For NiPtSi2 (Pmn2_1), the biaxial strain in the (010) plane giving a density of 9.427 g/cm³ within 0.020 g/cm³ is located with PBEsol calculations in VASP 6.6.1. The accessible settings are limited to 0, +1.5, +3 and +4.5 %.

The first run, at +4.5 %, gives 9.146 g/cm³. Because stretching a crystal usually lowers its density, a value that is too low calls for +1.5 %. This gives 9.428 g/cm³.

This is within tolerance of the target, and the search ends. An interpolation between the runs puts exactly 9.427 g/cm³ at about +1.51 %.